Matching a desired Debye temperature across crystals that contain aluminium

Among 10 crystals that contain aluminium, we searched for one with a Debye temperature of 516 K, within 20 K, calculating one candidate at a time with the unnamed code at the PBEsol level.

For each candidate, the table below gives the volume per atom obtained in earlier calculations.

```
candidate,volume per atom (Å³)
Al3GaO6 (R-3),9.3
AlGaCO (P3m1),11.9
AlGaInAs3 (P6_3mc),24.5
AlCuRh (half-Heusler),14.8
ScAlN2 (P-4m2),12.3
Al2Se3 (Immm),21.0
AlCu2Pt (P-3m1),13.3
AlCd2AuSe4 (I-42m),25.9
HfAlCN (R3m),10.6
ScAl3Ga2N6 (Cm),11.4
```

In earlier results for crystals that contain aluminium, crystals with a larger volume per atom mostly had a lower Debye temperature, which guides the selection here. We began with AlCu2Pt, whose Debye temperature comes out as 355 K. As the result is too low, Al3GaO6 was taken next because of its smaller volume per atom, 9.3 Å³, and it gives 814 K. On a linear estimate, the target should be met at a volume per atom near 11.9 Å³. AlGaCO, with a volume per atom of 11.9 Å³, is the nearest of the remaining crystals and gives 532 K. This crystal is therefore the one that was looked for, and the search ends after three runs.